## Search among films that contain beryllium for a crystal with a prescribed ionisation energy

The aim was to identify, among 13 films that contain beryllium, a crystal whose ionisation energy equals 7.1 eV to within 0.1 eV. Calculations at the PBEsol level were run with VASP for one candidate at a time. The candidates are listed below together with their band gap, taken from earlier calculations.

```
candidate         crystal structure                    film  band gap (eV)
Mg2ZnBeO4(110)                    –  8 Å, Be at the surface          2.551
BeF2(10-11)                  P6_222                  13.3 Å          6.085
MgBeO2(11-20)                  P3m1                  10.5 Å          3.481
NaBeAs(11-20)              P6_3/mmc                   3.8 Å          1.622
BeGeAs2(11-20)                  R3m                   7.6 Å          0.203
MgZnBeP2(11-20)                   –  8 Å, Be at the surface          1.194
BeSiP2(11-20)                   R3m                   7.2 Å          0.443
Zn2BeSeS2(11-20)               P3m1                   7.5 Å          2.647
ZnBeS2(11-20)                   R3m                   9.0 Å          2.586
Mg2Be4P3N(010)                   Cm                   3.5 Å          2.352
BeO(10-10)                 wurtzite                  18.7 Å          5.822
BeSe(110)               zinc blende                  10.9 Å          2.221
BeSiAs2(110)                  I-42d                   7.5 Å          0.384
```

The selection is guided by earlier results for films that contain beryllium, in which a larger band gap mostly went with a higher ionisation energy.

The calculations began with Mg2ZnBeO4(110), whose ionisation energy came out as 5.6 eV. Since the last result was too low, a candidate with a larger band gap was taken. For BeO(10-10) (5.822 eV), 7.1 eV was obtained. BeO(10-10) gives 7.1 eV and thereby meets the target. The search was ended after two runs.